**Finding the pressure that gives YSc2N3 (Immm) a chosen lattice parameter a**

For YSc2N3 (Immm), the lattice parameter a should reach 3.2350 Å, within 0.0020 Å. The task is to find the pressure at which this happens. Each run is a PBE calculation in Quantum ESPRESSO 7.5. Results can be computed for 0, 2, 4, 6 and 8 GPa, but not for any other setting.

The search begins at 0 GPa. Here the result is 3.2796 Å. So far the result is too high. Since pressure usually shortens the lattice parameters, the next setting should be 4 GPa. The run with 4 GPa gives 3.2567 Å. A straight line through the last two runs reaches the target at about 7.8 GPa. The nearest available setting is 8 GPa. It gives 3.2358 Å. This is within the tolerance. The search is complete.